**Finding the biaxial strain in the (100) plane at which Zr5HfC6 (C2/m) attains a target density**

The question here is at which biaxial strain in the (100) plane the density of Zr5HfC6 (C2/m) reaches 7.508 g/cm³, within 0.010 g/cm³. I answered it with PBEsol calculations in GPAW 26.7.0. I could run the calculations only at the following settings: 0, +0.75, +1.5 and +2.25 %.

At 0 %, the first calculation yielded 7.752 g/cm³. The last result was too high, and because stretching a crystal usually lowers its density, the following run used +1.5 %. It returned 7.592 g/cm³. According to a linear estimate, the target lies at about +2.29 %. The run at +2.25 %, as close to this as the settings allow, gave 7.515 g/cm³. The result meets the target of 7.508 g/cm³ within the tolerance, which ended the search after three runs.